The question is at what biaxial strain in the (100) plane the in-plane stress of NiPt2IrSi4 (Pm) reaches 4.48 GPa, to within 0.90 GPa. It is answered by calculations with PET-OMat-S in UPET. Runs can only be done at -3, -1.5, +1.5 and +3 %. Nothing in between is available.

The first run, at -1.5 %, gives -4.71 GPa. Current result too low. Physically, more stretching needs more tensile stress. That points towards +1.5 %, which returns 4.50 GPa. That is near enough to 4.48 GPa. Search finished after two runs. Exactly 4.48 GPa would fall at about +1.49 %, interpolating between the runs.